We have 12 crystals that contain lutetium and want the one whose minimum direct gap is 6.616 eV, within 0.200 eV. Each candidate gets its own HSEsol calculation in VASP 6.6.1, one after another. All crystal structures had been relaxed with PBE before these calculations were run. For every candidate the mean atomic mass is already known, and here it is:

| candidate | mean atomic mass (u) |
|---|---|
| LaLuO3 (I4/mcm) | 72.38 |
| LuTaPb2O6 (R3) | 86.63 |
| Ba2LuNbO6 (Fm-3m) | 63.85 |
| LuYSi2O7 (C2) | 39.28 |
| LuInSi2O7 (C2) | 41.63 |
| LuScB2O6 (R-3) | 33.75 |
| LaLuO3 (P3m1) | 72.38 |
| LaLuAl2O6 (I-42m) | 46.38 |
| LuScAl2O6 (P3m1) | 36.99 |
| SrLuCuS3 (Cmcm) | 70.39 |
| LuScSi2O7 (C2) | 35.28 |
| La2LuScO6 (P3m1) | 59.37 |

Among earlier results for crystals that contain lutetium, those with a higher mean atomic mass mostly have a smaller minimum direct gap, so that is what guides the choice here.

The first candidate is LuTaPb2O6, with a minimum direct gap of 2.587 eV.

We're below the target, so we pick LuScB2O6, whose mean atomic mass of 33.75 u is lower. That gives 6.485 eV.

That matches the target of 6.616 eV, so this is the crystal the search was after.